For Zr3Ge3N8 (R3), the biaxial strain in the (0001) plane is varied until the band gap is within 0.008 eV of 0.978 eV. All runs use PBEsol in VASP. Structure relaxation was carried out with PBE prior to the calculations reported here. Calculations are available only at 0, +0.8, +1.6 and +2.4 %.

A first calculation at 0 % gives 1.097 eV. +0.8 % is run second. The first run used an extreme setting and gave too high a value, which leaves only settings on one side. The value for +0.8 % is 1.031 eV. A linear estimate based on the last two runs gives +1.44 %. The closest available setting is +1.6 %. It yields 0.975 eV. The result matches 0.978 eV within the tolerance. The search ends after three runs.

The runs described above are listed below in the order in which they were made.

```
strain (%)  band gap (eV)
0                   1.097
0.8                 1.031
1.6                 0.975
```